For Si2N2O (Cmc2_1), the pressure was varied to bring the minimum direct gap to 6.50 eV, within 0.05 eV. Each run was an HSE06@PBE calculation in GPAW. The crystal structures used here had been relaxed beforehand with PBEsol. Calculations could be done only for the settings 0, 4, 8 and 12 GPa, and no values between or beyond these were available.

I started at 12 GPa, which gave 7.51 eV.

Since the first run had been at the end of the available settings and its value was too high, the remaining candidates all lay on one side. Running 4 GPa next gave 6.81 eV.

From a straight line through the two most recent runs, the target lay at about 0.5 GPa. The next run was made at 0 GPa, the nearest available setting, and gave 6.50 eV.

This result was close enough to the target of 6.50 eV, and the search was stopped after three runs.